# Tuning the volume per atom of Y2TeO2 (I4/mmm) by biaxial strain in the (001) plane

For Y2TeO2 (I4/mmm), the aim is a volume per atom of 18.58 Å³ within 0.02 Å³, reached by varying the biaxial strain in the (001) plane. The runs use CHGNet 0.3.0+D3(BJ) in the chgnet package. Calculations are available only at the settings -1, 0, +1 and +2 %.

Starting at +1 %, the calculation returns 18.83 Å³.

It is known that stretching a crystal usually gives it more volume. As the result so far is too high, the search moves to −1 %, where the value is 18.57 Å³.

With the result inside the tolerance, the search is complete after two runs.

The runs, interpolated, indicate that 18.58 Å³ is met exactly at about −0.92 %.